Among 8 crystals of space group Pm, the aim is to find one with a minimum direct gap of 3.4 eV, within 0.1 eV. The minimum direct gap is calculated with HSE06 in the unnamed plane-wave code, one candidate at a time. Before these calculations, all structures had been relaxed with r2SCAN.

For each candidate the mean atomic mass is known in advance, as listed below.

```
candidate,mean atomic mass (u)
TaNbAs2O10,42
ZrTi3O8,30
Al3GaSb2AsP,63
Si5SnN8,27
TaNbV2O10,38
TaNbBi2O10,61
TaNbP2O10,35
TaNbSb2O10,48
```

For crystals of space group Pm, the minimum direct gap has mostly decreased as the mean atomic mass increased in earlier results. The choice of the next candidate follows this pattern.

The calculation begins with TaNbP2O10 and yields 3.6 eV. The target lies below this value. The next crystal should have a higher mean atomic mass, and TaNbV2O10, at 38 u, is chosen. Its result is 3.4 eV. This crystal meets the target of 3.4 eV within the tolerance. Two runs were needed in total.